Crystals of space group P4mm screened for a given minimum optical phonon frequency

The question was which of 10 crystals of space group P4mm would give a minimum optical phonon frequency of 138.0 cm⁻¹, with a tolerance of 4.0 cm⁻¹. Candidates were calculated one after the other with PBEsol in GPAW 26.7.0.

We started from the bulk modulus of the candidates, which earlier calculations had already provided, as given below.

| candidate | bulk modulus (GPa) |
|---|---|
| NaSr2SiI | 14 |
| NaLiAg2Se2 | 44 |
| WMoSi2Ge2 | 206 |
| PbTiO3 | 80 |
| Rb2Mg2SbP | 25 |
| TiWSi2Ge2 | 171 |
| Cs2Mg2SbP | 21 |
| Na2Mg2SbP | 34 |
| K2Mg2SbP | 28 |
| Y2ScInN4 | 174 |

For crystals of space group P4mm, earlier results had shown that the bulk modulus and the minimum optical phonon frequency mostly rose together, with a higher bulk modulus giving a higher minimum optical phonon frequency. We relied on this when choosing. We started with PbTiO3, which gave 87.4 cm⁻¹. Because the last result was too low, Y2ScInN4, with a higher bulk modulus of 174 GPa, was calculated next and gave 51.4 cm⁻¹. With Y2ScInN4, the result moved away from the target although the rule of thumb suggested otherwise, so the bulk modulus was not the only factor at work. The search continued. With the result too low, we chose WMoSi2Ge2, whose bulk modulus of 206 GPa was higher. Its calculation gave 137.7 cm⁻¹. With this result close enough to 138.0 cm⁻¹, the search among the crystals was complete.